Mg4H2O5 (P-3m1): finding the strain along [1-100] under uniaxial stress that gives the wanted volume per atom

This search looks for the strain along [1-100] under uniaxial stress giving Mg4H2O5 (P-3m1) a volume per atom of 8.664 Å³, with a tolerance of 0.004 Å³. Each run is a PBE+D3(BJ) calculation in Quantum ESPRESSO 7.5. Only 0, +0.5, +1 and +1.5 % are on offer as run settings.

Starting at +0.5 %, the result is 8.636 Å³. +1 % was chosen next because stretching a crystal usually gives it more volume and the last value was too low. It comes out at 8.663 Å³. Inside the tolerance, so no further runs are needed. Two runs in all.